This search covers 13 crystals that contain phosphorus. The aim is a Young's modulus of 172 GPa, within 5 GPa, calculated with MACE-MPA-0 in MACE, one crystal after another. For each candidate, the volume per atom is already known from earlier calculations. The table collects these values.

| candidate | structure | volume per atom (Å³) |
|---|---|---|
| GaIn3SbAs2P | Pm | 28.7 |
| GaIn5As4P2 | Pm | 27.6 |
| GaIn4Sb4P | Cm | 32.6 |
| Al2Ga4PN5 | P3m1 | 12.7 |
| NbNi4P2 | P4_2/mnm | 11.9 |
| Al4Sb2AsP | R3m | 25.5 |
| Fe3Rh3AsP2 | Pm | 13.1 |
| Ga4SbAs2P | Pmm2 | 24.3 |
| AlGa5P4N2 | Cm | 17.5 |
| Al3PN2 | P3m1 | 13.5 |
| Al2GaP2N | P3m1 | 17.0 |
| AlIn4As2P3 | Cm | 26.4 |
| ScNi6AsP3 | P-6m2 | 12.4 |

Earlier results for crystals that contain phosphorus show that those with a larger volume per atom mostly have a lower Young's modulus. This guides the choice of candidates. We begin the search at GaIn4Sb4P, which yields 51 GPa. Since the value is too low, we try Al2GaP2N, which has a smaller volume per atom (17.0 Å³). Result: 119 GPa. We need a higher value and turn to NbNi4P2, with a smaller volume per atom of 11.9 Å³. It returns 205 GPa. A straight line through the last two results puts the target at a volume per atom of about 13.9 Å³. Of the candidates left, Al3PN2 comes nearest (13.5 Å³) and gives 170 GPa. The result meets the target of 172 GPa, so this crystal is the answer.